Locating the biaxial strain in the (010) plane at which TiNiPt2Si4 (Pm) attains a target density

Objective: the biaxial strain in the (010) plane at which TiNiPt2Si4 (Pm) has a density of 8.465 g/cm³, to within 0.004 g/cm³. Method: PBE as implemented in GPAW. Calculations are available only at the following settings: 0, +0.8, +1.6 and +2.4 %.

At 0 %, the initial calculation yields 8.505 g/cm³. It is known that stretching a crystal usually lowers its density. As the value so far is too high, the search moves to +1.6 %, which gives 8.428 g/cm³.

The linear estimate is +0.83 %. The nearest setting, +0.8 %, is calculated next and gives 8.464 g/cm³. This lies within the tolerance, and the search ends.